### The maximum zone-centre phonon frequency without LO shift of ScInN2 (R-3m) as a function of biaxial strain in the (10-10) plane

At which biaxial strain in the (10-10) plane does the maximum zone-centre phonon frequency without LO shift of ScInN2 (R-3m) come to 576 cm⁻¹, within 2 cm⁻¹? We answer this with PBE calculations in Quantum ESPRESSO 7.5. Runs are available at -2, -1, 0, +1 and +2 % and at no other setting.

At +2 %, the first calculation yields 547 cm⁻¹. With the first run at an end setting already too low, the search continues in the one direction left open. It tries +1 % and obtains 555 cm⁻¹. Drawing a straight line through the last two results places the target near -1.6 %. We take -2 %, the nearest setting we can use, and obtain 588 cm⁻¹. The last two runs define a straight line that hits the target at about -0.9 %. We calculate at the nearest available setting, -1 %, which gives 576 cm⁻¹. The result lies within the tolerance, which ends the search after four runs.

The table that follows summarizes the runs above, ordered as we make them.

| strain (%) | max. phonon at Γ, no LO shift (cm⁻¹) |
|---|---|
| 2 | 547 |
| 1 | 555 |
| -2 | 588 |
| -1 | 576 |